## Biaxial strain in the (001) plane required for a target maximum atomic spin moment in MnFeCo2Ni4 (Pmm2)

This entry documents a search for the biaxial strain in the (001) plane at which MnFeCo2Ni4 (Pmm2) attains a maximum atomic spin moment of 2.879 μB (tolerance 0.006 μB), using PBEsol in VASP 6.6.1. Results exist for the settings -4.5, -3, -1.5 and 0 % only. Intermediate settings were not computed.

Starting at 0 %, the value obtained is 3.005 μB. A value that is too high at the outermost setting leaves only one direction open. This was the outcome of the first run, and the search continued with −1.5 %, which gave 2.957 μB.

A linear estimate from the last two results places the target near −3.9 %. The closest setting, −4.5 %, gives 2.878 μB. With this result the target of 2.879 μB is met within the tolerance, and the search ends.